### Finding the biaxial strain in the (001) plane that gives YScIn2N4 (Pm) a chosen density

In this part I wanted to find out at which biaxial strain in the (001) plane the density of YScIn2N4 (Pm) reaches 6.750 g/cm³, within 0.020 g/cm³. To answer this I ran calculations with PET-OMAD-S in UPET. I could only run the calculations at -1.5, 0, +1.5 and +3 %.

At 0 %, where I began, the value came out as 6.887 g/cm³. Because stretching a crystal usually lowers its density, and my value was too high, I tried +1.5 % next and obtained 6.742 g/cm³. That is close enough to the target of 6.750 g/cm³, and the search ended after two runs. Between the runs, the value should pass exactly 6.750 g/cm³ at about +1.42 %, according to an interpolation.